You want to know which of 13 crystals of three elements comes to a mean nearest-neighbour distance of 2.93 Å, give or take 0.04 Å. I work through them one at a time with AM05 in Quantum ESPRESSO.

I start from the known mean atomic mass of the candidates, listed here.

| candidate | structure | mean atomic mass (u) |
|---|---|---|
| ZnSiN2 | P3m1 | 30.4 |
| HfSnS4 | Cmmm | 70.9 |
| CaCdPd2 | Heusler | 91.3 |
| Ag2IBr | P4/mmm | 105.6 |
| Rb2PtC2 | P-3m1 | 78.0 |
| SnPbTe2 | R-3m | 145.3 |
| Ca3SbAs | Pm-3m | 63.4 |
| In3AsP2 | I-4m2 | 80.2 |
| BaLiBi | P-6m2 | 117.8 |
| FeNi2Pt | P-3m1 | 92.1 |
| YAlN2 | P4/mmm | 36.0 |
| CsRbBr2 | P4/mmm | 94.5 |
| Zr2RuB | P6_3/mmc | 73.6 |

The choice follows a trend from earlier results for crystals of three elements: a higher mean atomic mass mostly comes with a larger mean nearest-neighbour distance.

In3AsP2 goes first, at 2.57 Å. The result falls short, so a crystal with a higher mean atomic mass comes next. For Ag2IBr (105.6 u) I get 2.91 Å. This meets the target 2.93 Å within the tolerance, and the search ends with this crystal.